## Search over share of Sn replaced by C for a target density in TiFe2Sn (Heusler)

The task is to find the share of Sn replaced by C at which the density of TiFe2Sn (Heusler) reaches 8.74 g/cm³, within 0.06 g/cm³, using LDA calculations in the unnamed code. The available settings were limited to 0, 25, 50, 75 and 100 %.

Starting at 0 %, the calculation gives 8.99 g/cm³. A value above the target came from the very first run, which used an extreme setting. Only the settings on the opposite side are left, and 50 % is tried next, giving 8.41 g/cm³. According to a straight line through the two latest runs, the target should be met near 22 %. The nearest setting, 25 %, gives 8.71 g/cm³. That result lies close enough to 8.74 g/cm³, so no further run is needed.